**Finding a target defect formation energy among sulfur vacancies in crystals that contain sulfur**

Our goal is a defect formation energy of 1.75 eV, within 0.09 eV, among 12 sulfur vacancies in crystals that contain sulfur. We compute the defect formation energy of one candidate after another with PBE+D3(BJ) in VASP 6.6.1.

The table lists the maximum shift of a host atom of every candidate, taken from earlier calculations.

```
candidate,crystal structure,defect,max. shift of a host atom (Å)
Sn2Se3S,P3m1,"S vacancy, cell of 23 atoms",0.7
MoS2,P6_3/mmc,"S vacancy, +0.75% biaxial strain in the (0001) plane, cell of 23 atoms",0.0
HfSnSe2S2,P3m1,"S vacancy (next to 3 Sn), −3.6% biaxial strain in the (0001) plane, cell of 23 atoms",0.6
TaWSe2S2,P3m1,"S vacancy (next to 3 W), cell of 23 atoms",0.0
Mo2SeS3,P3m1,"S vacancy (site 1 of 3), cell of 23 atoms",0.0
ZrSn3S8,C2/m,"S vacancy (site 1 of 4), cell of 23 atoms",0.6
Mo2Te2SeS,P3m1,"S vacancy, cell of 23 atoms",0.1
NbS2,CdI2 type,"S vacancy, +1% biaxial strain in the (0001) plane, cell of 26 atoms",0.4
TiMoSe2S2,P3m1,"S vacancy (next to 3 Ti), cell of 23 atoms",0.6
Pt3SeS5,P3m1,"S vacancy (site 3 of 5), cell of 35 atoms",0.1
W4Te3S5,Pm,"S vacancy (site 1 of 5), cell of 23 atoms",0.0
PtSnS4,P2/m,"S vacancy (next to 2 Pt and 1 Sn), cell of 23 atoms",0.2
```

The choice follows a trend seen in earlier results for sulfur vacancies in crystals that contain sulfur. Those with a larger maximum shift of a host atom mostly have a lower defect formation energy.

For the S vacancy in TaWSe2S2, our first candidate, the defect formation energy is 3.93 eV. The value is too high. Next comes the S vacancy in HfSnSe2S2, whose maximum shift of a host atom of 0.6 Å is larger, and it gives 1.70 eV. So this is the crystal we want. The search takes two runs in total.